## Pressure needed to reach a target lattice parameter a for BaHfTi2O6 (R32)

At which pressure does the lattice parameter a of BaHfTi2O6 (R32) reach 5.6102 Å, within 0.0050 Å? Calculations with PET-OMat-S in UPET 0.3.1 answer this. Sampling is restricted to 0, 3, 6 and 9 GPa, with nothing in between.

Starting at 0 GPa yields 5.6466 Å. So far the result is too high. Because pressure usually shortens the lattice parameters, the search turns to 6 GPa. The run there gives 5.5950 Å. From the last two results, a straight line suggests roughly 4.2 GPa. The nearest choice is 3 GPa, which gives 5.6192 Å. The search ends without a match. Results for 3 GPa and 6 GPa, which are neighbours among the available settings, lie on either side of 5.6102 Å, yet both fall outside the tolerance. The nearer one is 3 GPa, with 5.6192 Å. Linear interpolation puts the target at roughly 4.1 GPa.